We calculate the volume per atom of Ga4AsPN2 (P3m1) with PBE in VASP at several values of the strain along [0001] under uniaxial stress, and stop when it reaches 16.834 Å³ within 0.010 Å³. At present the workflow accepts just the settings 0, +0.75, +1.5 and +2.25 %.

We start at 0 % and get 16.692 Å³. The last run leaves the value too low. It is known that stretching a crystal usually gives it more volume. Accordingly, the next run takes +0.75 %, giving 16.761 Å³. By a linear estimate, the target lies at about +1.54 %. The run at +1.5 %, the nearest available setting, gives 16.829 Å³. We meet the target of 16.834 Å³ at +1.5 %, with 16.829 Å³. This takes three runs altogether.